I looked for the strain along [100] under uniaxial stress at which Ni3Cu3Sn2 (Pm) has a uniaxial stress of -2.336 GPa, allowing 0.200 GPa either way, using PET-MAD-S 1.6 in UPET. Only the settings -2, -1, +1 and +2 % can be run, and no values in between.

The first run, at +1 %, gave 0.905 GPa. With the result too high, I relied on the fact that more stretching needs more tensile stress. That points towards -1 %, which gave -1.141 GPa. The last two runs, joined by a straight line, suggest about -2.2 %. At -2 %, the nearest setting available, the result was -2.371 GPa. With this result the target is met within the tolerance, after three runs.